Matching a desired shear modulus across crystals that contain aluminium

Calculations with UPET 0.3.1 at the PET-OMAD-S level were carried out candidate by candidate to find which of 13 crystals that contain aluminium has a shear modulus of 52 GPa within 3 GPa.

The formation energy of each candidate is known from earlier calculations and is listed in the following table.

```
candidate            formation energy (eV/atom)
Ti2TaNbAl4 (I4/mmm)                     −0.3261
Zr6Al5Ga (C2/m)                         −0.4834
Sc4Al2InN7 (Cm)                         −1.4851
Sc3AlGaIn3N8 (Cm)                       −0.8514
Al2Ga3InN6 (Cm)                         −0.7722
Al3GaIn8P12 (P1)                        −0.2988
Ti2NbAl10W3 (P4mm)                      −0.2052
MgAl4 (C2/m)                             0.0226
SrAlSiH (P3m1)                          −0.4688
Zr3HfAlN3 (P-6m2)                       −1.6078
AlGa2InAs4 (Cm)                         −0.2989
Al3Ga3Sb2As4 (Pc)                       −0.2570
YVAl6 (Cmcm)                            −0.1998
```

Earlier results for crystals that contain aluminium show that those with a higher formation energy mostly have a lower shear modulus. This guides the choice among the candidates.

The first candidate is Al3GaIn8P12, with a calculated shear modulus of 33 GPa.

The value lies below the target, and the next candidate, Zr6Al5Ga, has a lower formation energy of −0.4834 eV/atom. It yields 51 GPa.

This crystal is therefore the one that was looked for, and the search ends after two runs.